The mean nearest-neighbour distance of TiAlW (Fmm2) should come to 2.693 Å (tolerance 0.001 Å). The strain along [010] under uniaxial stress is varied, and each setting is calculated with PW91 in SIESTA. Calculations are limited to -2.4, -1.6, -0.8 and 0 %.

Run 1, at -0.8 %, yields 2.701 Å. So far the value is too high. Known from physics: stretching a crystal usually moves its atoms apart. Next run uses -1.6 % and gives 2.693 Å. That is within the tolerance of the target, so the search stops here.